Worked example: a target band gap among crystals that contain lead

Among 14 crystals that contain lead, we seek a band gap of 2.436 eV, within 0.090 eV. Each trial is one PBEsol calculation in the unnamed plane-wave code. Start from formation energy, known for each candidate from earlier calculations.

| candidate | structure | formation energy (eV/atom) |
|---|---|---|
| ZrSnPb2O6 | P4/mmm | -1.96 |
| ZrSn2Pb3O9 | P4mm | -1.81 |
| CdPbTe2 | P-4m2 | -0.20 |
| Sr2ZrPbO6 | I4/m | -2.57 |
| PbSeS | P4/mbm | -0.33 |
| HfNbPb2O6 | P4/mmm | -2.28 |
| Si5Ge2PbC4 | P3m1 | 0.42 |
| ZnSiPbSe4 | I-4 | -0.39 |
| GePbTeO2 | I4mm | -0.73 |
| TiPb2O6 | C222 | -1.30 |
| HgSnPb2Te4 | P2/m | -0.25 |
| NbPb2BiO6 | Amm2 | -1.66 |
| SiPbAs2 | I-42d | 0.05 |
| KLi3PbO4 | P-1 | -1.58 |

Earlier results for crystals that contain lead show formation energy and band gap mostly moving in opposite directions: a higher formation energy, a smaller band gap. The next candidate is chosen accordingly. Calculating HfNbPb2O6 first yields a band gap of 0.000 eV. Since the value is too low, Sr2ZrPbO6 follows, its formation energy being lower at -2.57 eV/atom. It yields 2.373 eV. The search ends here: this crystal is the one sought, after two runs.